## Selection of a crystal with a target maximum atomic spin moment from crystals that contain iridium

Calculations with r2SCAN in VASP are used to identify which of 13 crystals that contain iridium has a maximum atomic spin moment of 2.048 μB, within 0.080 μB. The candidates are treated one at a time.

Earlier calculations provide the mean nearest-neighbour distance for each candidate, as given in the following table.

```
candidate	mean nearest-neighbour distance (Å)
Ga4CoIr3 (Im-3m)	2.5992
HfCoIrSi2 (Cmme)	2.3847
IrWO5 (Amm2)	1.8941
Co7Ir3 (P3m1)	2.4885
K2IrF6 (P-3m1)	2.1356
CrIr3 (Cu3Au type)	2.6965
TaIr2MoSi2 (Pmn2_1)	2.4506
TiIrO3 (R3c)	1.9893
CoCuAgIr (P3m1)	2.6140
V3IrO8 (C2/m)	1.9099
MnIr (P4/mmm)	2.6555
FeNi2Ir3Si3 (P3m1)	2.3305
Al4CoPtIr2 (Cmmm)	2.5431
```

In earlier results for crystals that contain iridium, the mean nearest-neighbour distance and the maximum atomic spin moment mostly rise together: a larger mean nearest-neighbour distance goes with a larger maximum atomic spin moment. This is used to select candidates. The first crystal calculated is TaIr2MoSi2, with the result 0.812 μB. Since the value is too low, a candidate with a larger mean nearest-neighbour distance follows, namely CrIr3 with 2.6965 Å. The calculation gives 2.504 μB. A straight line through the last two results puts the target at a mean nearest-neighbour distance of about 2.6302 Å. Of those left, CoCuAgIr comes nearest (2.6140 Å), and it gives 2.084 μB. The search is complete, since this crystal meets the target, 2.048 μB.